My aim was to find the biaxial strain in the (0001) plane for which the mean nearest-neighbour distance of Ca2SiCO6 (R32) comes to 1.619 Å with an accuracy of 0.001 Å. I did this with PBE in VASP. I could only run the calculations at -1.2, 0, +1.2 and +2.4 %.

At 0 %, where I began, the value came out as 1.622 Å.

Because stretching a crystal usually moves its atoms apart, and my value was too high, I tried -1.2 % next and obtained 1.619 Å.

At -1.2 % I got 1.619 Å, which meets the target, so the search ended here after two runs.